For Sr2TiO4 (I4/mmm), the strain along [110] under uniaxial stress is varied until the minimum direct gap comes within 0.005 eV of 2.135 eV. All runs use PBEsol in CP2K. Runs are available only at 0, +1.5, +3 and +4.5 %.

First run: 2.116 eV at +1.5 %.

This is too low. One run does not show which way to go, so a second run is made at 0 %. It gives 2.135 eV.

The result meets the target within the tolerance. No further runs are needed.